### Share of Al replaced by In and the longitudinal speed of sound of Al2O3 (R-3c)

At which share of Al replaced by In does the longitudinal speed of sound of Al2O3 (R-3c) reach 6.391 km/s, within 0.200 km/s? This is answered by calculations with PBEsol in the unnamed code. The setting can take only the values 0, 25, 50, 75 and 100 %, and each run uses one of these.

Starting at 25 %, the calculation gives 8.483 km/s. The value is too high. To learn which way it moves, a second run is made at 50 %, and the result is 7.153 km/s. A linear estimate gives about 64 %. The next run uses the nearest available setting, 75 %, and yields 6.458 km/s. This meets the target of 6.391 km/s within the tolerance. The search is complete.

The following table gives the runs in the sequence in which they were carried out.

| share replaced (%) | longitudinal speed of sound (km/s) |
|---|---|
| 25 | 8.483 |
| 50 | 7.153 |
| 75 | 6.458 |